Which biaxial strain in the (0001) plane gives TiWCN (P-3m1) the density we want?

Here the task is to tune the biaxial strain in the (0001) plane until the density of TiWCN (P-3m1) is 10.69 g/cm³, within 0.02 g/cm³. The runs are done with PBEsol in VASP 6.6.1. The available runs cover -1.5, -0.75, 0, +0.75 and +1.5 %, and no other settings.

The first run, at 0 %, gives 10.58 g/cm³. The current value is too low. We know that stretching a crystal usually lowers its density. That points to −0.75 % as the next setting, and it gives 10.68 g/cm³. That meets the target of 10.69 g/cm³ within the tolerance, and the search ends.